# Determination of the biaxial strain in the (010) plane that yields a prescribed volume per atom in HfTiSi2O8 (Pmmm)

A sequence of runs with r2SCAN in VASP is carried out to identify the biaxial strain in the (010) plane at which the volume per atom of HfTiSi2O8 (Pmmm) equals 9.476 Å³ within 0.040 Å³. The settings considered here are restricted to -4.5, -3, -1.5 and 0 %.

The first run, at -4.5 %, yields 9.016 Å³. It is known that stretching a crystal usually gives it more volume. With the current value too low, the calculation was therefore repeated at -3 %, which yielded 9.250 Å³. From a straight line through the two most recent results, the target is expected at about -1.6 %. The run is made at -1.5 %, the nearest available setting, and gives 9.486 Å³. With this value, the target of 9.476 Å³ is met within the tolerance, so the search was ended after three runs.

A complete list of the runs, arranged chronologically, is given in the following table.

<table>
<tr><th>strain (%)</th><th>volume per atom (Å³)</th></tr>
<tr><td>-4.5</td><td>9.016</td></tr>
<tr><td>-3</td><td>9.250</td></tr>
<tr><td>-1.5</td><td>9.486</td></tr>
</table>